## Share of S replaced by Te as a control on the band gap of GaS (single layer)

To determine the share of S replaced by Te that gives GaS (single layer) a band gap of 2.34 eV (within 0.05 eV), I performed calculations with PBE in VASP. The available data are limited to the settings 0, 16.7, 66.7, 83.3 and 100 %.

The first run, at 83.3 %, gives 1.55 eV. As the value is too low and its dependence on the setting is not yet known, I made a second run at 100 %. It gives 1.42 eV. That step moved the value away from the target. The next run was therefore on the other side, at 16.7 %, and gives 2.11 eV. Since the last change brought the value closer but not close enough, I went further, to 0 %, where the result is 2.33 eV. This lies within the tolerance of the target, so I end the search here, after four runs.